Crystals that contain hydrogen: a search by volume per atom

Among 9 crystals that contain hydrogen, we want one whose volume per atom comes to 7.5 Å³, within 0.7 Å³. The calculations use PBE in VASP, one candidate at a time.

For every candidate, the mean atomic mass is known in advance:

| candidate | mean atomic mass (u) |
|---|---|
| Ca2H3 (P6/mmm) | 16.64 |
| CsTlH2 (P4/mmm) | 84.83 |
| Be2H (P4/mmm) | 6.34 |
| BeH2 (Immm) | 3.68 |
| BiH4 (F-43m) | 42.60 |
| SnH (P6_3mc) | 59.86 |
| Zr3H (Im-3m) | 68.67 |
| Mo3H (P6/mmm) | 72.21 |
| BeH2 (Imm2) | 3.68 |

Earlier results tell us something useful about crystals that contain hydrogen: when the mean atomic mass is higher, the volume per atom is mostly larger as well. This guides which candidate we pick.

First we calculate Ca2H3 and get a volume per atom of 17.8 Å³. The value is above the target. We move to a lower mean atomic mass and pick BeH2 (Immm), with 3.68 u, which gives 6.6 Å³. That is too low, so next we try a crystal with a higher mean atomic mass: Be2H, whose mean atomic mass is 6.34 u. It gives 7.7 Å³. That is the crystal we wanted. The search ends here.